Using VASP with PBEsol, we calculate the elastic constant C33 of 17 crystals of space group P6/mmm one at a time, until one reaches 370 GPa within 20 GPa.

The table below lists the formation energy for each candidate, as known from earlier calculations.

| candidate | formation energy (eV/atom) |
|---|---|
| HfB2 | -1.09 |
| SrGa2Au3 | -0.48 |
| ScB2 | -0.89 |
| Mg3TiB8 | -0.33 |
| SrIn2 | -0.44 |
| AuC6 | 0.41 |
| SrAl2 | -0.20 |
| HfTa3B8 | -0.81 |
| TaAl2 | -0.13 |
| Y3ZrB8 | -0.73 |
| LaMg2Al3 | -0.18 |
| CrP2 | 0.41 |
| LiZnC12 | 0.06 |
| SrGa2 | -0.52 |
| LaAl3Pd2 | -0.85 |
| In2Ni3Sn | -0.25 |
| NbAl2 | -0.23 |

The choice is guided by earlier results for crystals of space group P6/mmm: where the formation energy is higher, the elastic constant C33 is mostly lower.

First up is NbAl2: 291 GPa. The value lies below the target. Next is SrIn2, whose formation energy of -0.44 eV/atom is lower, and it gives 34 GPa. Contrary to the rule of thumb, SrIn2 moved further from the target. Formation energy alone does not decide the outcome, and we carry on. Since the result falls short, the next pick has a lower formation energy: HfB2 at -1.09 eV/atom, yielding 478 GPa. A straight line through the last two results puts the target at a formation energy of about -0.93 eV/atom. Of the candidates left, ScB2 comes nearest with -0.89 eV/atom, and it gives 381 GPa. With this result, the crystal that was looked for is found after four runs.